Calculations with SevenNet-0 in SevenNet are used, one candidate at a time, to find which of 12 crystals that contain calcium reaches a shear modulus of 52 GPa, allowing 3 GPa. Earlier calculations have already provided the formation energy of every candidate, summarised in the table that follows.

| candidate | structure | formation energy (eV/atom) |
|---|---|---|
| Ba2CaHf3O9 | P-3m1 | −3.3730 |
| BaCaLiMgZn2 | Pm | −0.1510 |
| Ba3CaTi4O12 | Im-3m | −3.1173 |
| Ca4Te3Se | Pm-3m | −1.7264 |
| CaMg3Se4 | Pm-3m | −1.3846 |
| CaLaBi | I4/mmm | −0.7444 |
| CaSnSO2 | P4/mmm | −1.5574 |
| CaSnO3 | R-3 | −2.3102 |
| Ca2PbCl6 | P-3m1 | −2.0396 |
| Ca2Hg3Si | R-3m | −0.2834 |
| Ca2MgSbN | P4/mmm | −0.9412 |
| Ca2NbBiO6 | Amm2 | −2.4139 |

For crystals that contain calcium, earlier calculations indicate that where the formation energy is higher, the shear modulus is mostly lower. This trend steers the search.

1. The first candidate is Ba2CaHf3O9, with a calculated shear modulus of 89 GPa.
2. That is too high, so a crystal with a higher formation energy is chosen next: CaSnO3, whose formation energy is −2.3102 eV/atom. It gives 52 GPa.

This result lies within the tolerance, and the crystal is the one sought.